## Si3SnO8 (P2/m): share of Si replaced by Ge needed for a given band gap

Target: band gap of 2.0 eV for Si3SnO8 (P2/m), within 0.1 eV. Setting to vary: share of Si replaced by Ge. Calculations with PBE in VASP. We can compute at 0, 33.3, 66.7 and 100 % and at no other settings.

First calculation at 0 % gives 2.7 eV. The value from the first run was too high. That run was already at an end of the available settings. So the search moves to the one side left. Next is 66.7 %, with 1.4 eV. From a straight line through the last two results: about 36 %. Nearest setting, 33.3 %, gives 2.0 eV. Close enough to 2.0 eV. Search done after three runs.